Te (P3_221): the biaxial strain in the (0001) plane required for a prescribed volume per atom

We sought the biaxial strain in the (0001) plane at which the volume per atom of Te (P3_221) reaches 30.856 Å³, within 0.040 Å³, using PBE+D3(BJ) calculations in GPAW. Runs can be carried out only at -2.25, -1.5, -0.75 and 0 %, with no intermediate settings.

We began at −1.5 %, which yields 31.128 Å³.

So far the value is too high. It is known that stretching a crystal usually gives it more volume, and the search therefore continues with −2.25 %, for which we obtain 30.830 Å³.

The value is within the tolerance, which ends the search.

Interpolation between the runs places the setting for exactly 30.856 Å³ at roughly −2.185 %.